# Finding the pressure that gives Ir (fcc) a target density

This workflow searches for the pressure that brings the density of Ir (fcc) to 22.787 g/cm³ (tolerance 0.030 g/cm³). Each run is a rev-vdW-DF2 calculation in VASP. No intermediate settings are available, as runs are limited to 0, 2.5, 5 and 10 GPa.

We start at 0 GPa, which gives 22.189 g/cm³. Because pressure raises the density and the current value is too low, the workflow selects 5 GPa as the next setting. It returns 22.486 g/cm³. A linear estimate from the last two results puts the target at roughly 10.1 GPa, so the next run is at 10 GPa. It gives 22.767 g/cm³. The result is close enough to 22.787 g/cm³, and the search stops here after three runs.